Which of 10 crystals that contain phosphorus has a static permittivity of 18, within 1? We calculate the static permittivity with PBEsol in VASP 6.6.1, one candidate at a time.

From earlier calculations we already know the band gap of every candidate, as the following table shows.

| candidate | structure | band gap (eV) |
|---|---|---|
| ZrCoP | half-Heusler | 1.293 |
| RbPTeH2O3 | Cm | 2.827 |
| Al3PN2 | Cmc2_1 | 2.412 |
| AlGa2AsP2 | Cm | 1.353 |
| YScP2O8 | I-4m2 | 4.349 |
| BaNa2MgP2O8 | P-3m1 | 5.001 |
| Al2AsP | Pmc2_1 | 1.559 |
| Cs2AgPCl6 | Fm-3m | 0.690 |
| Al3GaAs2P2 | P3m1 | 1.264 |
| Ca2PI | P3m1 | 1.919 |

Earlier results for crystals that contain phosphorus show that those with a larger band gap mostly have a lower static permittivity, and we use this to guide the choice. The search begins with AlGa2AsP2, for which the static permittivity is 13. The result is too low. Going to a smaller band gap leads us to Cs2AgPCl6 (band gap 0.690 eV), with a result of 18. With this result inside the tolerance, the search stops here, after two runs.